Using VASP with PBEsol, I determine at which biaxial strain in the (110) plane the lattice thermal conductivity at 300 K of BN (zinc blende) is 995.9 W/(m K), to within 10.0 W/(m K). The protocol allows runs at -3, -2, -1 and 0 % and at no other settings.

The first run, at 0 %, gives 899.3 W/(m K). I began at the extreme setting of the range. That result fell short of the target, which leaves only the settings on one side. With -2 % I get 1024.0 W/(m K).

With the target between the values at -2 % and 0 %, the next run is at -1 %. It yields 952.8 W/(m K). I stop here with no setting inside the tolerance. The results for the adjacent settings -2 % and -1 % lie on either side of 995.9 W/(m K). Of these, -2 % comes closer, at 1024.0 W/(m K). Interpolating linearly between them, I would expect the target at about -1.6 %.